Adjusting pressure to set the lattice parameter c of NbGa3 (I4/mmm)

The aim was a lattice parameter c of 8.7397 Å for NbGa3 (I4/mmm), with a tolerance of 0.0200 Å, reached by varying the pressure. All runs were done in VASP at the PBE level. Runs were available for 0, 5, 10 and 15 GPa, and only for these.

Starting at 0 GPa, the calculation returned 8.7956 Å. It is known that pressure usually shortens the lattice parameters. With the value too high, 10 GPa was chosen next and gave 8.5747 Å. The runs at 0 GPa and 10 GPa fell on opposite sides of the target. A run at 5 GPa, in between, gave 8.6756 Å. The search ended without a setting within the tolerance. Settings 0 GPa and 5 GPa, which were neighbours, gave results on either side of 8.7397 Å. 0 GPa came closest with 8.7956 Å. Linear interpolation between them placed the target at about 2.3 GPa.

The runs described above are listed below in the order in which they were carried out.

| pressure (GPa) | c (Å) |
|---|---|
| 0 | 8.7956 |
| 10 | 8.5747 |
| 5 | 8.6756 |